# Adjusting biaxial strain in the (110) plane to reach a target mean nearest-neighbour distance in CdSe (zinc blende)

Target for this series: a mean nearest-neighbour distance of 2.679 Å for CdSe (zinc blende), within 0.001 Å, by adjusting the biaxial strain in the (110) plane. Calculations are done with mBEEF in VASP. The accessible settings are limited to 0, +0.8, +1.6 and +2.4 %, and the answer is therefore confined to these values.

A first calculation was made at +0.8 %. It gave 2.674 Å. Given that stretching a crystal usually moves its atoms apart, a value that is too low indicates on which side the next setting should lie. Accordingly, +2.4 % was chosen and gave 2.685 Å.

A linear estimate from the last two results places the target near +1.53 %. The run at +1.6 %, the closest setting available, gave 2.679 Å. The result agrees with the target of 2.679 Å within the tolerance, so no further runs are needed. The search took three runs.